Finding the share of Sr replaced by Pb that gives Sr3MgNb2O9 (P-3m1) the right volume per atom

The aim here is to find the share of Sr replaced by Pb at which the volume per atom of Sr3MgNb2O9 (P-3m1) reaches 13.236 Å³, within 0.020 Å³. Calculations with PBE in VASP provide the answer. Because runs can only be performed at 0, 33.3, 66.7 and 100 %, the question comes down to choosing among these settings.

The first run, at 0 %, gives 13.157 Å³. The search began at the edge of the range, where the result turned out too low. That narrowed the options to settings on one side only, and the following run, with 33.3 %, gives 13.240 Å³. This result is close enough to the target of 13.236 Å³, and the search stops.